Question: which of the 9 crystals of space group Fm-3m reaches a band gap of 3.92 eV, within 0.10 eV? It is answered by calculating one candidate at a time with mBJ in VASP. The crystal structures were relaxed beforehand with another method, PBEsol.

For all candidates, the mean atomic mass is given below:

```json
[
  {"candidate": "K2PdF6", "mean atomic mass (u)": 33.18},
  {"candidate": "Ca6HfO8", "mean atomic mass (u)": 36.46},
  {"candidate": "Cs2SnI6", "mean atomic mass (u)": 127.33},
  {"candidate": "Mg2ZrSnO6", "mean atomic mass (u)": 35.45},
  {"candidate": "Ba2ZnMoO6", "mean atomic mass (u)": 53.20},
  {"candidate": "Ca6ZrO8", "mean atomic mass (u)": 30.65},
  {"candidate": "Ba2ZrTiO6", "mean atomic mass (u)": 50.97},
  {"candidate": "Ca6TiO8", "mean atomic mass (u)": 27.76},
  {"candidate": "Sr2ZrTiO6", "mean atomic mass (u)": 41.03}
]
```

To choose the next candidate, use the trend seen earlier for crystals of space group Fm-3m: those with a higher mean atomic mass mostly have a smaller band gap.

First comes Sr2ZrTiO6. Its band gap is 3.46 eV.

To bring the value up, K2PdF6 is taken next, since its mean atomic mass is lower (33.18 u). The result is 3.98 eV.

Here the crystal meets the target of 3.92 eV, and no further candidates need checking.